The aim was to find, among 10 crystals that contain silicon, a crystal with a band gap of 5.245 eV within 0.200 eV. Calculations used LAK in VASP 6.6.1, one candidate after another. Earlier calculations provide the mean nearest-neighbour distance for all candidates. The table lists them.

| candidate | structure | mean nearest-neighbour distance (Å) |
|---|---|---|
| CoNiSi4 | P4/mmm | 2.31 |
| LiGaSi | half-Heusler | 2.56 |
| SiGe3O8 | C2/m | 1.83 |
| TiPtSiGe | Pm | 2.56 |
| CdSiP2 | I-42d | 2.35 |
| Ni2Si | P6_3/mmc | 2.34 |
| Si3N4 | P6_3/m | 1.73 |
| Si9Sn | I-4m2 | 2.40 |
| CdSiAs2 | I-42d | 2.47 |
| Mg3Ti2ZnSi2O12 | P1 | 1.78 |

The choice of candidates followed a trend from earlier results for crystals that contain silicon. In these, the band gap mostly falls as the mean nearest-neighbour distance rises.

1. For Mg3Ti2ZnSi2O12, the first candidate, the band gap is 3.883 eV.
2. The value is too low. The next candidate, Si3N4, has a smaller mean nearest-neighbour distance of 1.73 Å and gives 5.379 eV.

Its value matches 5.245 eV within the tolerance, so this crystal is the one we looked for.